Which of these 12 crystals that contain nitrogen has a Young's modulus of 287 GPa, within 10 GPa? The Young's modulus is calculated with PET-OMat-S in UPET, one candidate at a time.

Earlier calculations give the volume per atom of each candidate, listed below.

\begin{tabular}{lr}
\hline
candidate & volume per atom (Å³) \\
\hline
Sc2Al3InN6 (C2/m) & 10.93 \\
Hf4CN3 (Pm-3m) & 11.88 \\
MgZn3Si4N8 (P1) & 10.64 \\
Sc3Al3In2N8 (Pm) & 13.26 \\
B4PN3 (Amm2) & 7.38 \\
LaAl2N3 (P-3m1) & 11.38 \\
Mg3Zn3In4N8 (C2) & 14.23 \\
Ge2SnN4 (Cc) & 12.92 \\
Zr2HfSi3N8 (P1) & 11.98 \\
Sc2AlGaN4 (Pmmm) & 10.51 \\
Ta2WCN2 (Pm) & 11.47 \\
TaMoN (R3m) & 12.80 \\
\hline
\end{tabular}

The choice is guided by earlier results for crystals that contain nitrogen, where the Young's modulus is mostly lower when the volume per atom is larger.

1. The search begins with Sc2AlGaN4, at 352 GPa.
2. Too high. We move to a larger volume per atom and try LaAl2N3 (11.38 Å³), which gives 172 GPa.
3. Drawing a straight line through the last two points, the target should sit near a volume per atom of 10.82 Å³. Sc2Al3InN6 is nearest among those left, with 10.93 Å³, and comes out at 248 GPa.
4. A linear estimate from the last two results points to a volume per atom of about 10.70 Å³. The closest remaining candidate is MgZn3Si4N8, at 10.64 Å³, and it gives 284 GPa.

This is the crystal the search was after, found after four runs.